The task was to find, by calculation with PBE in GPAW, the biaxial strain in the (0001) plane at which Ni4Si3Ge (R3) has a density of states near the Fermi level of 0.46 states/eV per atom within 0.01 states/eV per atom. Keep in mind that we can run it at -3, -2, -1 and 0 %, and at no other setting.

The first setting tried was 0 %, and it gave 0.37 states/eV per atom. The first run was at one end of the available settings, and its result came out too low. That leaves only the settings on one side, so the next run used -2 %, which gives 0.41 states/eV per atom. The direction was right, but the step was too small. The next run, at -3 %, gave 0.45 states/eV per atom. This result is close enough to 0.46 states/eV per atom, so no further runs are needed. The search took three runs in total.